## Matching a target elastic constant C11 among crystals with the Heusler structure

Among 12 crystals with the Heusler structure, which one reaches an elastic constant C11 of 167.98 GPa, within 3.00 GPa? Calculations with LDA in GPAW go through them one at a time. For every candidate, earlier calculations provide the volume per atom, listed below.

```
candidate  volume per atom (Å³)
NaLi2P                   14.347
Ga2CuIr                  13.292
Zn2AgAu                  14.688
TiGaAu2                  15.939
ScPt2Sn                  16.948
ScNi2Sn                  14.180
MgNi2Sn                  13.585
Al2AuPd                  14.613
ZrZnAg2                  16.611
ScGaAg2                  16.503
ScPd2Sn                  16.609
HfZnCu2                  13.619
```

Among crystals with the Heusler structure, a larger volume per atom has mostly gone with a lower elastic constant C11 in earlier results. That is used here to pick candidates. The first candidate is ScNi2Sn, with an elastic constant C11 of 207.09 GPa. Too high, so the next pick has a larger volume per atom. That is TiGaAu2, at 15.939 Å³, and it comes out at 167.18 GPa. This crystal meets the target, so the search is done.